# Searching crystals of space group R-3 for a given minimum direct gap

This search looks for a crystal with a minimum direct gap of 3.6 eV, within 0.1 eV, among 11 crystals of space group R-3. The minimum direct gap is calculated with PBE in SIESTA 5.4.2, one candidate at a time. The table below gives the known formation energy of each candidate. The values are taken from earlier calculations.

| candidate | formation energy (eV/atom) |
|---|---|
| ZnSnO3 | -1.490 |
| HfWH2O6 | -1.977 |
| AlCuC2O6 | -1.544 |
| MoSnH2O6 | -1.251 |
| LaZn2SbO6 | -1.906 |
| CdPtCl6 | -0.845 |
| LiTaO3 | -2.682 |
| Li16Sb2N8O | -0.661 |
| TaCd2BiO6 | -1.839 |
| Al3InO6 | -2.533 |
| LiNbF6 | -3.243 |

Earlier results cover crystals of space group R-3. They show that a higher formation energy mostly comes with a smaller minimum direct gap. The workflow uses this to pick candidates. TaCd2BiO6 is calculated first. It gives 2.0 eV. Since the value is too low, the next crystal needs a lower formation energy. LiTaO3 has a formation energy of -2.682 eV/atom. Its calculated value is 4.5 eV. A straight line through the last two results puts the target at a formation energy of about -2.379 eV/atom. Among the remaining candidates, Al3InO6 comes nearest, at -2.533 eV/atom. It gives 3.6 eV. The sought crystal has been found. No further candidates are checked.